My aim was a crystal with an ionisation energy of 4.23 eV, within 0.09 eV, chosen from 11 films with (110) faces. I calculated each candidate's ionisation energy in turn with PBEsol in GPAW. The atomic positions and cells had been relaxed with LDA before I ran these calculations. The table below lists the band gap for every candidate, taken from earlier calculations.

| candidate | crystal structure | film | band gap (eV) |
|---|---|---|---|
| ZrSnS4(110) | Imma | 5.1 Å | 0.940 |
| In5Bi2Sb3(110) | – | 11 Å, Bi at the surface | 0.470 |
| ZrHfO4(110) | I4_1/a | 7.1 Å | 3.485 |
| InCuTe2(110) | I-42d | 8.7 Å | 0.808 |
| CdTe(110) | zinc blende | 6.8 Å | 1.537 |
| Ta2O5(110) | Cmmm | 11.0 Å | 2.382 |
| SrO(110) | rock salt | 5.4 Å | 1.121 |
| InSb(110) | – | 11 Å, Sb at the surface | 0.543 |
| SiS2(110) | I-42d | 9.5 Å | 2.320 |
| GaSb(110) | zinc blende | 17.1 Å | 0.476 |
| CaF2(110) | fluorite | 9.4 Å | 5.774 |

For films with (110) faces, earlier results show a clear tendency: a larger band gap mostly comes with a higher ionisation energy. I let this guide the choice.

1. I started with CaF2(110), which gives 6.63 eV.
2. The result is above the target, so I picked SiS2(110), whose band gap is smaller at 2.320 eV. It gives 6.33 eV.
3. Since the value is too high, I chose GaSb(110), with a band gap of 0.476 eV, which is smaller. The result is 4.49 eV.
4. That is too high, so next comes a crystal with a smaller band gap: In5Bi2Sb3(110), with 0.470 eV. It gives 4.19 eV.

So this is the crystal the search was meant to find.